Which of 9 crystals with the spinel structure has a lattice parameter a of 8.35 Å, within 0.10 Å? The lattice parameter a is calculated for one candidate at a time, with PET-OMat-S in UPET. Each candidate's mean atomic mass is available beforehand and is shown in the table.

| candidate | mean atomic mass (u) |
|---|---|
| MgCr2Se4 | 63.45 |
| ZnIn2S4 | 60.47 |
| ZnGa2S4 | 47.58 |
| Co2CuO4 | 35.06 |
| GeFe2O4 | 35.47 |
| Ag2WO4 | 66.23 |
| MnNi2O4 | 33.76 |
| ZnAl2S4 | 35.37 |
| Fe2SiO4 | 29.11 |

For crystals with the spinel structure, earlier results indicate that a higher mean atomic mass mostly goes with a larger lattice parameter a, and the choice of candidates is guided by this.

For Ag2WO4, taken first, the result is 9.52 Å. Too high. We move to a lower mean atomic mass and take ZnGa2S4, whose mean atomic mass is 47.58 u. The result is 10.24 Å. Against expectation, the result for ZnGa2S4 is further from the target than before. Other factors besides the mean atomic mass must play a role. We continue. Since the value lies above the target, Fe2SiO4 follows, with its lower mean atomic mass of 29.11 u. It yields 8.32 Å. With this value the target of 8.35 Å is met within the tolerance, and this crystal is taken as the one sought.